At what biaxial strain in its plane is the minimum direct gap of CdSn5O6 (single layer) equal to 1.542 eV, within 0.010 eV? PBEsol calculations in VASP 6.6.1 give the answer. Runs are possible only at the following settings: -1.6, -0.8, 0, +0.8 and +1.6 %.

First run: -1.6 %, result 1.447 eV. Starting at the extreme setting left a value that is too low. Every remaining setting lies on one side. The next run uses 0 % and gives 1.587 eV. A straight line through the last two runs reaches the target at about -0.51 %. The nearest available setting is -0.8 %, which gives 1.515 eV. Between -0.8 % and 0 % the result crosses 1.542 eV, yet neither setting lands within the tolerance. No setting in between is available. The nearest result is 1.515 eV, from -0.8 %. Interpolating linearly gives about -0.50 %.

Below are the runs in sequence, as described above.

| strain (%) | minimum direct gap (eV) |
|---|---|
| -1.6 | 1.447 |
| 0 | 1.587 |
| -0.8 | 1.515 |